## Target minimum optical phonon frequency: candidates among crystals that contain silicon

Which of 16 crystals that contain silicon has a minimum optical phonon frequency of 89.13 cm⁻¹, within 8.00 cm⁻¹? We calculate the minimum optical phonon frequency one candidate at a time with PBEsol in GPAW. For each candidate, the volume per atom is known from earlier calculations and is shown below.

```
candidate,volume per atom (Å³)
VFeSi (half-Heusler),13.2
WSiGe (Cmmm),14.2
Si2Ge (P3m1),21.0
SiGe7 (Pmm2),22.6
ZnSiN2 (P3m1),10.5
Si3Ge (Pmn2_1),20.8
Ti2SiGe (P-6m2),16.9
YRu2Si2 (I4/mmm),16.3
Pt6SiGe2 (P-62m),14.9
CaMgSi (P4/nmm),22.8
Fe3RuSi4 (R3),11.4
SiGe7 (P-43m),22.6
WSi2 (I4/mmm),13.4
SiSn (P6_3/mmc),26.8
SiGe4Sn (Imm2),24.2
SiGeSn2O8 (Cmmm),10.4
```

The choice is guided by earlier results for crystals that contain silicon: where the volume per atom is larger, the minimum optical phonon frequency is mostly lower.

The first candidate is ZnSiN2, and its minimum optical phonon frequency comes out as 160.80 cm⁻¹. This is too high, so the next candidate has a larger volume per atom: YRu2Si2, with 16.3 Å³. It gives 141.77 cm⁻¹. Too high. The next choice is Si3Ge, whose volume per atom of 20.8 Å³ is larger, and its result is 92.19 cm⁻¹. This is within the tolerance, so this crystal is the one sought.